**Tuning the in-plane stress of La (P6_3/mmc) by biaxial strain in the (0001) plane**

At what biaxial strain in the (0001) plane does La (P6_3/mmc) attain an in-plane stress of 0.712 GPa, to within 0.100 GPa? Calculations with PBEsol in the unnamed code are used to answer this. Calculations are available only at the following settings: -2, -1, +1 and +2 %.

Starting at +2 %, one obtains 1.331 GPa. So far the value is too high. It is known that more stretching needs more tensile stress. The search therefore moves to −1 %, and the result is −0.765 GPa.

A linear estimate from the two latest runs gives approximately +1.1 %. The nearest available setting is +1 %, where the result is 0.700 GPa. The result lies within the tolerance, so the search is concluded.